Among 12 crystals that contain lanthanum, the aim is to find a crystal with a bulk modulus of 168 GPa, within 5 GPa. The calculations use PBEsol in VASP 6.6.1 and treat one candidate at a time.

The following table lists the formation energy of each candidate, taken from earlier calculations.

| candidate | formation energy (eV/atom) |
|---|---|
| KLaZr2O6 (P4/mmm) | -3.3013 |
| LaYTe3 (P3m1) | -1.3402 |
| LaNbO4 (C2/c) | -3.2644 |
| La4AsN3 (Pm-3m) | -1.1138 |
| LaCN2F (Cmcm) | -1.7602 |
| LaCuSb2 (P4/nmm) | -0.7581 |
| La4PSe3 (Pm-3m) | -1.9482 |
| La4PTe3 (Pm-3m) | -1.5503 |
| LaYRu4Si4 (Cmmm) | -0.9069 |
| CaLaAlO4 (I4mm) | -3.3166 |
| K3LaY2Te6 (C2/m) | -1.4083 |
| LaAuSb2 (P4/nmm) | -0.8081 |

Since earlier results for crystals that contain lanthanum show that those with a higher formation energy mostly have a lower bulk modulus, the formation energy of each candidate offered a guide to where its bulk modulus would lie.

The search starts with LaNbO4, which gives a bulk modulus of 129 GPa. The result is too low. Turning to a lower formation energy, the next candidate is CaLaAlO4 (-3.3166 eV/atom), which gives 168 GPa. The crystal therefore meets the condition, and no further candidates need to be checked.